# Matching a required band gap within crystals that contain silicon

I ask which of 9 crystals that contain silicon has a band gap of 5.55 eV, within 0.20 eV, and calculate the band gap for one candidate at a time with PBE+D3(BJ) in Quantum ESPRESSO 7.5. The following table collects the mean nearest-neighbour distances of the candidates, taken from earlier calculations.

| candidate | mean nearest-neighbour distance (Å) |
|---|---|
| Si5C3 (R3m) | 1.88 |
| SiO2 (P6_222) | 1.62 |
| Cd4SiSnO8 (F-43m) | 1.95 |
| SiO2 (P3_221) | 1.62 |
| SiC (Cmmm) | 1.62 |
| SiGeSn2 (Pmm2) | 2.56 |
| SiGeO4 (Cmmm) | 1.81 |
| SiSeS (Ima2) | 2.20 |
| SiTe2 (CdI2 type) | 2.71 |

I choose candidates with the help of earlier results for crystals that contain silicon: in these, the mean nearest-neighbour distance and the band gap mostly move in opposite directions, so a larger mean nearest-neighbour distance points to a smaller band gap. Beginning with SiTe2, I get 0.00 eV. To bring the value up I take SiGeO4, whose mean nearest-neighbour distance of 1.81 Å is smaller. It yields 2.96 eV. Since the result lies below the target, I choose a candidate with a smaller mean nearest-neighbour distance. It is SiO2 (P6_222) (1.62 Å), and the result is 5.63 eV. So this is the crystal the search was meant to find.